## Effect of biaxial strain in the (11-20) plane on the maximum zone-centre phonon frequency without LO shift of Li3P (P6_3/mmc)

Calculations with PBE in GPAW locate the biaxial strain in the (11-20) plane that brings the maximum zone-centre phonon frequency without LO shift of Li3P (P6_3/mmc) to 490 cm⁻¹, within 1 cm⁻¹. Values exist only at -0.5, 0, +0.5 and +1 %, with no intermediate settings.

Run one, at 0 %, gives 483 cm⁻¹.

The result falls short of the target, and a single run fixes no direction, so a trial at +1 % is made, giving 469 cm⁻¹.

A linear estimate places the target at about −0.50 %. The run at the nearest setting, −0.5 %, yields 490 cm⁻¹.

This is within the tolerance of the target, and the search ends.